Matching a target effective electron mass within crystals that contain oxygen

We screen 9 crystals that contain oxygen for an effective electron mass of 0.94 mₑ, allowing 0.03 mₑ, with sequential RPBE+U calculations in VASP. We relax all crystal structures with PBE before these calculations.

Earlier calculations give the following values of band gap for the candidates.

| candidate | structure | band gap (eV) |
|---|---|---|
| Na3VO4 | I-42m | 4.25 |
| Na3PO4 | I-42m | 4.07 |
| Gd2O3 | P-3m1 | 3.92 |
| Zn3AlGa2Tl3O12 | Cm | 0.78 |
| Sr2ZrTiO6 | P4/mcc | 2.88 |
| Na3BiO4 | I-42m | 1.64 |
| Zn3Al2GaTl3O12 | Cm | 0.91 |
| GdScO3 | P3m1 | 3.58 |
| ZnSnO2 | P3m1 | 0.60 |

For crystals that contain oxygen, a larger band gap mostly goes with a larger effective electron mass in earlier results. We use this trend to choose the next candidate.

We start with Na3BiO4 and obtain an effective electron mass of 0.57 mₑ. This is too low, so we turn to a crystal with a larger band gap: Sr2ZrTiO6, with a band gap of 2.88 eV, gives 0.81 mₑ. From a straight line through the two most recent results, the target corresponds to a band gap of about 3.55 eV. The closest remaining crystal is GdScO3 (3.58 eV), with a result of 0.98 mₑ. The results to date and the search rule narrow the band gap of the wanted crystal to the range from 2.88 eV to 3.58 eV. No candidate that we have not yet tried falls within it, so the search stops after three runs. The closest value comes from GdScO3, at 0.98 mₑ.